At which shear strain between [110] and [001] does the minimum direct gap of AlP (zinc blende) come to 3.906 eV, within 0.007 eV? I used r2SCAN calculations in VASP 6.6.1 to find out. My runs can be set up at 0, +0.75, +1.5 and +2.25 % and nowhere else.

At 0 %, the first run gives 3.940 eV. My first run used a setting at one end of the range, and its value came out too high. That leaves only the settings on one side, so I ran +0.75 % next. It gives 3.903 eV. With this result the search is finished, after two runs in total. From an interpolation between the runs, I estimate that exactly 3.906 eV is reached near +0.689 %.